PET-OMat-S calculations in UPET, one candidate at a time, are used to find which of 14 crystals of three elements has a longitudinal speed of sound of 6.09 km/s to within 0.20 km/s.

The mean atomic mass is already known for every candidate:

```
candidate         mean atomic mass (u)
SrAg2S2 (P-3m1)                     73
Ti7C3N4 (I4mm)                      31
Cd6SeS5 (Cm)                        76
AlFe3O6 (R3)                        29
Cu2PtW (P4/mmm)                    127
Si3GeSn2 (Cm)                       66
YClO (P4/nmm)                       47
Li4InH4 (I4/m)                      16
NbVC (P3m1)                         52
Fe6PdPt (P4/mmm)                    80
Ru3WGe4 (R3)                        97
Ru4Si3Ge (R3)                       70
Zr4SiGe3 (Pmm2)                     76
Al10CuMo (R-3)                      36
```

In earlier results for crystals of three elements, mean atomic mass and longitudinal speed of sound mostly move in opposite directions: a higher mean atomic mass goes with a lower longitudinal speed of sound. The next candidate is chosen on that basis.

Run 1, Cu2PtW: 4.07 km/s.

The result is too low. Moving to a lower mean atomic mass, Ru3WGe4 at 97 u gives 5.00 km/s.

A straight line through the last two results puts the target at a mean atomic mass of about 62 u. Nearest remaining: Si3GeSn2 (66 u), which gives 5.07 km/s.

Below target. Next is YClO, with a lower mean atomic mass of 47 u: 4.96 km/s.

The result for YClO moved away from the target, against the rule of thumb. Mean atomic mass is not all that counts. The search continues. To bring the value up, AlFe3O6 is chosen for its lower mean atomic mass (29 u). Result: 8.22 km/s.

From the last two results on a straight line, the target lies at about 41 u in mean atomic mass. The run on Al10CuMo (36 u) gives 6.15 km/s.

This crystal is the one that was looked for, and the search ends.